Thickness of a film with (10-10) faces needed to reach a target minimum direct gap for InP (wurtzite)

Sought here is the thickness of a film with (10-10) faces that gives InP (wurtzite) a minimum direct gap of 0.979 eV within 0.040 eV. The values come from PBE in GPAW 26.7.0. Sampling is restricted to 3.6, 7.3, 10.9 and 14.5 Å, with nothing in between.

At 3.6 Å, the first run gives 1.698 eV.

With the first run at a limit of the range and its value too high, the remaining choices all lie on one side. The run at 10.9 Å yields 0.975 eV.

This falls within the tolerance, so the search for 0.979 eV ends with two runs.